This section identifies which of 12 crystals of three elements has a maximum zone-centre phonon frequency without LO shift of 208.7 cm⁻¹, within 20.0 cm⁻¹. The maximum zone-centre phonon frequency without LO shift is calculated for one candidate at a time with PBEsol in VASP 6.6.1.

From earlier calculations, the candidates have the following values of bulk modulus.

| candidate | structure | bulk modulus (GPa) |
|---|---|---|
| MgAs2O6 | P4_2/mnm | 196.50 |
| Al3InP4 | I-42m | 81.75 |
| Ti2TaAl3 | Pmmm | 135.74 |
| KZn4As3 | P4/mmm | 36.51 |
| CsZnBi | P4/nmm | 15.73 |
| LiTlSe2 | I-42d | 30.54 |
| Li6I3N | P-3m1 | 29.54 |
| Tl2WCl6 | Fm-3m | 21.17 |
| In2AsP | R-3m | 77.58 |
| ZrHf3N4 | C2/m | 282.34 |
| HfAl2Ru | F-43m | 165.19 |
| GaFe3C | Pm-3m | 251.20 |

For crystals of three elements, previous results show a higher maximum zone-centre phonon frequency without LO shift in most cases where the bulk modulus is higher. This relation directs the search. The initial calculation, for Ti2TaAl3, yields 326.9 cm⁻¹. The value lies above the target. The search therefore moves to In2AsP, with a lower bulk modulus of 77.58 GPa, and obtains 209.4 cm⁻¹. This crystal thus meets the target of 208.7 cm⁻¹ within the tolerance and ends the search after two runs.